Which of 11 films with (001) faces that contain sulfur has a work function of 5.1 eV, within 0.1 eV? This is found by calculations with PBEsol in VASP, one candidate at a time. Values of mean nearest-neighbour distance from earlier calculations are available for all candidates. They are shown here.

| candidate | crystal structure | film | mean nearest-neighbour distance (Å) |
|---|---|---|---|
| CoSbS(001) | Pbca | 5.8 Å | 2.2533 |
| NbS2(001) | I4_1/amd | 9.5 Å | 2.3860 |
| V4GaS8(001) | F-43m | 14.4 Å | 2.2675 |
| LaYS2(001) | – | 11 Å, La at the surface | 2.7386 |
| RuSbS(001) | P2_1/c | 11.5 Å | 2.3692 |
| YScS2(001) | – | 11 Å, Sc at the surface | 2.6072 |
| EuS(001) | rock salt | 11.4 Å | 2.8211 |
| Zr4SN4O(001) | – | 8 Å, S at the surface | 2.1168 |
| CoS2(001) | Pa-3 | 8.1 Å | 2.1713 |
| Ni3S2O(001) | – | 14 Å, O at the surface | 2.0890 |
| Mn3Cd2S5(001) | – | 12 Å, Cd at the surface | 2.4578 |

Earlier results for films with (001) faces that contain sulfur show that those with a larger mean nearest-neighbour distance mostly have a smaller work function. This is used to guide the choice.

First, EuS(001) is calculated. The result is 2.6 eV. The value is too low. The next candidate, V4GaS8(001), has a smaller mean nearest-neighbour distance (2.2675 Å). For it, 5.3 eV is obtained. The result is too high. A larger mean nearest-neighbour distance is therefore sought. NbS2(001) is chosen (2.3860 Å), and it gives 5.1 eV. The crystal sought has therefore been found.